### PdGe (Pnma): lattice parameter b against share of Ge replaced by Si

Problem: find the share of Ge replaced by Si at which the lattice parameter b of PdGe (Pnma) reaches 3.497 Å within 0.006 Å. The lattice parameter b is calculated with WC in SIESTA. Calculations are available only at the following settings: 0, 25, 50, 75 and 100 %.

Starting at 25 %, the result is 3.462 Å.

The value is below the target. To find which way the setting must move, a second run is made at 50 %, which gives 3.451 Å.

The last step went the wrong way, so the next run is at 0 %, on the other side. It gives 3.496 Å.

With this result the target of 3.497 Å is reached within the tolerance, and the search stops.